For 10 crystals of two elements, an effective electron mass of 0.408 mₑ is sought, within 0.008 mₑ. One candidate at a time is calculated, using LDA in ABINIT. Earlier calculations give the following values of minimum direct gap for the candidates.

```
candidate	minimum direct gap (eV)
CaS (rock salt)	2.84
LiF (rock salt)	9.75
BN (P6_3/mmc)	3.48
CdF2 (fluorite)	3.40
LiCl (rock salt)	6.60
PbTe (rock salt)	0.58
SrS (rock salt)	2.62
AlP (zinc blende)	3.25
AlN (rock salt)	6.21
GaP (zinc blende)	1.89
```

For crystals of two elements, earlier results indicate that minimum direct gap and effective electron mass mostly rise together. The candidates are chosen with this in mind.

1. The first choice is AlP, with a result of 0.314 mₑ.
2. The value is too low. The next candidate, CdF2, has a larger minimum direct gap (3.40 eV). For it, 0.373 mₑ is obtained.
3. This is too low. So a crystal with a larger minimum direct gap is taken next: AlN, with 6.21 eV. It gives 0.403 mₑ.

The target of 0.408 mₑ is met by this crystal. The search stops here.